## Finding the strain along [0001] under uniaxial stress that gives SnSe2 (CdI2 type) a wanted minimum direct gap

At which strain along [0001] under uniaxial stress does the minimum direct gap of SnSe2 (CdI2 type) reach 0.61 eV, within 0.01 eV? This is answered with PBE+D3(BJ) calculations in VASP. The calculations are limited to -2.25, -1.5, -0.75 and 0 %, and no other settings are possible.

Starting at 0 %, the value comes out as 0.81 eV. First run: extreme setting, value too high. Only the settings on one side remain, so -0.75 % comes next. Result: 0.74 eV. Drawing a straight line through the last two points puts the target near -2.14 %. We run at -2.25 %, the closest setting, and get 0.61 eV. Since this lies within the tolerance, the setting is accepted and the search ends.